# Reaching a set band gap in GaAlN2 (R3m) by changing the biaxial strain in the (0001) plane

The question is at which biaxial strain in the (0001) plane the band gap of GaAlN2 (R3m) reaches 3.543 eV, within 0.020 eV. We answer it with HSE06@PBE calculations in GPAW. Structure relaxation was done first, with PBE, and the values here build on those structures. The available runs are at 0, +1, +2 and +3 % only.

The first run, at 0 %, gives 3.802 eV. The first run used an end of the available range and gave a value above the target. Only settings on one side remain, so +1 % is run next. It gives 3.699 eV.

That step went the right way but not far enough, so we go on to +2 %. It gives 3.554 eV. 3.554 eV at +2 % is close enough to 3.543 eV, reached after three runs.